This record follows a search for the shear strain between [11-20] and [1-100] that brings the minimum optical phonon frequency of CdCN2 (R-3m) to 196.2 cm⁻¹, within 0.5 cm⁻¹. All runs used LDA in the unnamed plane-wave code. Keep in mind that runs exist for 0, +1.2, +2.4 and +3.6 % only.

A first calculation at 0 % yields 202.2 cm⁻¹. With the first run at the edge of the range and its value too high, there is just one direction left. We continue with +2.4 % and obtain 196.4 cm⁻¹. This is within the tolerance, so the search stops here.